The aim is to find, among 12 crystals of space group R-3m, one whose band gap equals 0.321 eV within 0.040 eV. Candidates are calculated one at a time with PBE+D3, using CP2K. Earlier calculations give the formation energy for every candidate, as listed in the following table.

| candidate | formation energy (eV/atom) |
|---|---|
| AlAuBr4 | -0.509 |
| Ag2SeS | -0.052 |
| LiSbSe2 | -0.666 |
| Bi2Se3 | -0.399 |
| Ba2Al2HgO6 | -2.188 |
| AlCd | 0.109 |
| LiSbS2 | -0.757 |
| Ba2Ga2HgO6 | -1.755 |
| CdI2 | -0.844 |
| LiAgH2 | -0.110 |
| LiIn | -0.227 |
| LiSbTe2 | -0.474 |

Earlier results for crystals of space group R-3m show that those with a higher formation energy mostly have a smaller band gap. This guides the choice of candidates.

For LiSbS2, the first candidate, the band gap comes out as 0.982 eV.

This is above the target, so a crystal with a higher formation energy is next: Ag2SeS, with -0.052 eV/atom. It gives 0.000 eV.

The linear estimate from the last two results places the target near a formation energy of -0.282 eV/atom. The closest remaining candidate is LiIn, at -0.227 eV/atom, which yields 0.000 eV.

The value is too low. We therefore turn to LiSbSe2, whose formation energy is lower at -0.666 eV/atom, and obtain 0.582 eV.

Linear estimation from the last two results points to a formation energy of about -0.469 eV/atom. We take LiSbTe2, whose formation energy of -0.474 eV/atom is the closest available, and obtain 0.483 eV.

Since the result exceeds the target, the next candidate has a higher formation energy. This is Bi2Se3 (-0.399 eV/atom), which gives 0.201 eV.

The results indicate that the wanted crystal should have a formation energy between -0.474 eV/atom and -0.399 eV/atom, in line with the rule used to select candidates. None of the candidates not yet computed lies in this range. The closest value obtained was 0.201 eV, for Bi2Se3, with 0.321 eV as the target. The search comprised six runs in total.